Search over pressure for a target change in volume per atom in V (bcc)

Our aim was to locate the pressure at which V (bcc) has a change in volume per atom of -6.5 %, allowing a deviation of 0.2 %, and we did this through a series of LDA calculations in VASP 6.6.1. Our runs are restricted to 4, 8, 12 and 16 GPa, which means any answer must come from among these points.

The search opened with a run at 4 GPa, which gave -1.9 %.

Since the first result was too high and had come from a setting at the edge of the range, every remaining candidate lay on a single side of it. The search moved to 8 GPa, and this run gave -3.5 %.

Following a straight line through the previous two results, we expected to meet the target at about 15.5 GPa. The closest available setting, 16 GPa, gave -6.6 %.

This lies within the tolerance, so the search ended here after three runs.